### Which of the crystals of space group P-3m1 has the wanted mean nearest-neighbour distance

Our goal is a mean nearest-neighbour distance of 2.673 Å, within 0.020 Å, among 12 crystals of space group P-3m1. We run PBEsol in VASP 6.6.1 on one candidate at a time. The table below lists the mean atomic mass of each candidate, which is already known.

```
candidate   mean atomic mass (u)
Sc3C2I                      47.6
Al2Mo4CN                    58.0
CdAg2S2                     78.5
NiWP2                       76.1
Ba3ZrTi2O9                  49.5
Re2MoO9                     51.0
In2Au3                     164.1
AlInAs2                     72.9
Zr5VC4                      55.5
Al6Cu2Pt                    53.8
Sb3Se2S                     92.5
ScMn2Sb2                    79.7
```

We can use a trend from earlier results here. For crystals of space group P-3m1, those with a higher mean atomic mass mostly also have a larger mean nearest-neighbour distance. The first candidate is Re2MoO9, and its mean nearest-neighbour distance comes out as 1.878 Å. We are below the target. The next crystal, In2Au3, has a higher mean atomic mass (164.1 u) and gives 2.781 Å. The value is above the target, so we go to a lower mean atomic mass. Sb3Se2S, with 92.5 u, gives 2.887 Å. The result for Sb3Se2S breaks the rule of thumb, a reminder that the mean atomic mass is not the only factor. The search continues. Since the result is too high, the next candidate should have a lower mean atomic mass. We take AlInAs2 (72.9 u) and get 2.690 Å. With this result, the crystal we were after has been found.